# Screening crystals that contain gallium by volume per atom

Calculations with PBEsol in the unnamed code are used, one candidate at a time, to find which of 14 crystals that contain gallium reaches a volume per atom of 22.62 Å³, allowing 0.60 Å³. For each candidate, the table gives the mean atomic mass, which is known in advance.

| candidate | structure | mean atomic mass (u) |
|---|---|---|
| TlGaTe2 | I4/mcm | 132.3 |
| AlGaInBAs4 | Cm | 65.3 |
| AlGa3O6 | Cm | 33.2 |
| GaAlN2 | P-4m2 | 31.2 |
| AlGa7N8 | P3m1 | 39.2 |
| Ga7ReAs8 | P1 | 79.6 |
| GaO | P4_2/mnm | 42.9 |
| CdGa2Se4 | I-4 | 81.1 |
| Ga2Cu | P1 | 67.7 |
| Ga3Co | P4_2/mnm | 67.0 |
| Ga2O3 | C2/m | 37.5 |
| GaAlAs2 | R3m | 61.6 |
| GaAg | CsCl type | 88.8 |
| V2Ga5 | P4/mbm | 64.4 |

Earlier results for crystals that contain gallium point to a tendency for the volume per atom to be larger when the mean atomic mass is higher, and the search makes use of this.

The first candidate is GaAlN2, with a calculated volume per atom of 10.92 Å³.

The value is too low, which points to a higher mean atomic mass. The next choice, CdGa2Se4 at 81.1 u, yields 25.25 Å³.

Following a straight line through the last two results, the target should lie at a mean atomic mass of about 71.9 u. The nearest candidate still available is Ga2Cu, with 67.7 u, and it gives 14.99 Å³.

The last two results, taken on a straight line, point to a mean atomic mass of about 77.7 u, so Ga7ReAs8 is chosen, whose mean atomic mass of 79.6 u is closest among those left. It gives 22.59 Å³.

The result lies within the allowed deviation from the target, and this crystal ends the search.